Calculations with revTPSS, carried out in VASP, were used to determine the pressure at which the Fermi velocity of CuRh (Cmmm) equals 3.640 ×10⁵ m/s within 0.007 ×10⁵ m/s. The crystal structures were relaxed beforehand with r2SCAN. Results exist for the settings 0, 3, 6 and 12 GPa only. Intermediate settings were not computed.

At 3 GPa, the initial calculation yields 3.532 ×10⁵ m/s. The value is too low, and a single point does not indicate the direction of change. A second run at 6 GPa gives 3.570 ×10⁵ m/s.

A straight line through the last two runs reaches the target at about 11.5 GPa. The nearest available setting is 12 GPa, which gives 3.641 ×10⁵ m/s. The search therefore ends, having required three runs in total.

For reference, every run described above is collected in the table below, in chronological order.

| pressure (GPa) | mean Fermi velocity (×10⁵ m/s) |
|---|---|
| 3 | 3.532 |
| 6 | 3.570 |
| 12 | 3.641 |